Calculations with PBEsol in VASP 6.6.1 were used to find the share of Se replaced by N at which MgZnSe2 (Cm) has a maximum gap near the Fermi level of 1.68 eV, within 0.01 eV. Only 0, 6.25, 12.5 and 25 % are available as settings for these runs.

At 0 %, the first run gave 1.75 eV.

Since the first run already used an extreme setting and its value came out too high, the search could only continue in one direction. The next run was made at 12.5 %, which gave 1.65 eV.

A straight line through the last two results gives about 8.8 % for the target. The nearest available setting is 6.25 %, which gave 1.67 eV.

The tolerance is met by this value, so the search was concluded.